The question addressed is which of 13 films with (11-20) faces has an electron affinity of 3.61 eV, within 0.10 eV. The electron affinity is calculated one candidate at a time with PBE in VASP.

The band gap of each candidate, as known from earlier calculations, is listed in the following table.

```
candidate          crystal structure    film  band gap (eV)
GaInAsN(11-20)                  P3m1   5.7 Å            0.4
InN(11-20)                  wurtzite   7.1 Å            0.5
ZnBeO2(11-20)                   P3m1   7.4 Å            2.4
HfAlN2F(11-20)                 P-6m2  10.0 Å            0.5
BaGeF6(11-20)                   R-3m  11.2 Å            5.5
Al3Ga2AsP4(11-20)                R3m   3.9 Å            2.0
BaCuP(11-20)                P6_3/mmc   4.2 Å            0.9
CsNaF2(11-20)                   R-3m   9.5 Å            4.4
Al4SbAs2P(11-20)                 R3m  10.2 Å            0.5
Ca2Zn2SeS3(11-20)               P3m1  10.4 Å            2.3
BeSe(11-20)                 wurtzite  14.6 Å            3.1
Al2CuAgO4(11-20)               P-6m2   4.4 Å            1.0
GeSn3C2(11-20)                  P3m1   3.8 Å            0.6
```

The selection is guided by a trend seen in earlier results for films with (11-20) faces: where the band gap is larger, the electron affinity is mostly smaller. A first calculation was made for GeSn3C2(11-20), giving 4.14 eV. That is too high, so the next candidate should have a larger band gap: Al2CuAgO4(11-20), with a band gap of 1.0 eV. It gives 3.65 eV. This is the crystal that was looked for, and no further candidates are examined. In total, two runs were required.